The aim was a volume per atom of 12.094 Å³ for Al3GaIn2N6 (Cm), to within 0.010 Å³, by adjusting the strain along [100] under uniaxial stress. The calculations used PET-MAD-S 1.6+D3(BJ) in UPET. Calculations can only be run at the following settings: -2.4, -1.2, 0, +1.2 and +2.4 %.

At 0 %, the calculation gives 12.028 Å³. At this point the result is too low. It is known that stretching a crystal usually gives it more volume, so the search moves to +1.2 %. This gives 12.095 Å³. This lies within the tolerance, so the search ends here. Exactly 12.094 Å³ would be expected at about +1.18 %, by interpolation between the runs.